## Identification of a crystal with a prescribed effective hole mass among crystals of space group Pm

Among 11 crystals of space group Pm, the one with an effective hole mass of 0.897 mₑ, within 0.090 mₑ, is sought. The effective hole mass is calculated for one candidate at a time with r2SCAN in the unnamed plane-wave code. The candidates are listed below together with their band gap, taken from earlier calculations.

| candidate | band gap (eV) |
|---|---|
| Al4SbAsP2 | 0.9 |
| Bi4I3BrO4 | 2.3 |
| Al3GaSbAs2P | 0.9 |
| Ga7InAs8 | 0.7 |
| Ba4ZnCd3Se4O4 | 1.0 |
| Zr2HfSiO8 | 3.4 |
| TaNbV2O10 | 2.1 |
| Al4As3P | 2.0 |
| HfSiGe2O8 | 2.5 |
| Al3Ga2InP6 | 1.8 |
| Ta3VO10 | 1.8 |

In earlier results for crystals of space group Pm, the band gap and the effective hole mass mostly increase together. This relation, limited to crystals of space group Pm, served as a guide in the search.

Starting with Ba4ZnCd3Se4O4, a value of 0.488 mₑ is obtained. As the value falls short of the target, a candidate with a larger band gap is chosen, namely Al3Ga2InP6 (1.8 eV), which yields 0.328 mₑ. Against the expected tendency, Al3Ga2InP6 gives a value further from the target, so the band gap cannot be the sole criterion. Further calculations are performed. A crystal with a larger band gap is required because the result lies below the target. Bi4I3BrO4, with a band gap of 2.3 eV, is calculated next and gives 0.896 mₑ. This crystal is thus the one sought, and no further candidates were calculated. In total, three runs were made.